Pressure required for a given shortest interatomic distance of CsPbCl3 (cubic perovskite)

For CsPbCl3 (cubic perovskite), the pressure was sought at which the shortest interatomic distance equals 2.68 Å to within 0.01 Å, using the unnamed code with PBEsol. The runs are restricted to the settings 0, 0.7, 5 and 7.5 GPa.

Starting at 0 GPa gave 2.81 Å. Because pressure usually brings the atoms closer together, a result that is too high indicates on which side the next setting lies. 5 GPa was therefore run, giving 2.68 Å. This is within the tolerance of the target, and the search was ended after two runs.